**Si5SnC2 (Cm): adjusting the biaxial strain in the (001) plane to reach a given strain normal to the plane**

We want to know the biaxial strain in the (001) plane for which the strain normal to the plane of Si5SnC2 (Cm) comes to 2.8 % within 0.4 %. Calculations with MACE-MPA-0, carried out in MACE, will tell us. The set of possible settings is fixed: runs can be made at -3, -1.5, +1.5 and +3 %, but not at any other value.

We begin with a run at +1.5 %, which gives -1.6 %. Since the value is too low and a crystal that is stretched in a plane usually gets thinner across it, there is no need to test settings on the other side. The next run, at -3 %, produces 3.5 %.

With the target enclosed by the runs at -3 % and +1.5 %, a setting between the two, -1.5 %, is the natural next step. It yields 1.7 %. At this point the search stops without success: the settings -3 % and -1.5 % are adjacent, their results bracket the target of 2.8 %, and both lie outside the tolerance. The nearest result belongs to -3 % and is 3.5 %. A straight line through the two points crosses the target near -2.4 %.

The table below lists every run described above, in the order in which it was carried out.

| strain (%) | normal strain (%) |
|---|---|
| 1.5 | -1.6 |
| -3 | 3.5 |
| -1.5 | 1.7 |